Using VASP and PBE, a series of runs was performed on Fe3Co2 (C2/m) to locate the biaxial strain in the (010) plane at which its mean nearest-neighbour distance equals 2.458 Å within 0.001 Å. Runs can be carried out at -1, 0, +1 and +2 % and at no other settings.

A first calculation at 0 % gives a value of 2.451 Å. So far the value is too low. It is known that stretching a crystal usually moves its atoms apart. The search therefore continues with +1 %, and the result is 2.458 Å. As this lies within the tolerance around the target value, 2.458 Å, the search stops here after two runs.